The goal is the biaxial strain in the (010) plane that brings the density of MgGeN2 (P2_1/c) to 4.22 g/cm³, with a tolerance of 0.01 g/cm³. The runs use PBEsol in VASP. We can run calculations only at -2, -1, 0, +1 and +2 %.

A first run at 0 % returns 4.18 g/cm³. Because stretching a crystal usually lowers its density, a result that is too low points to -2 % as the next setting. That run gives 4.26 g/cm³. From a linear estimate on the last two points, the target lies at about -1.0 %. The run at the nearest setting, -1 %, gives 4.22 g/cm³. The target of 4.22 g/cm³ is met within the tolerance, so no further run is needed.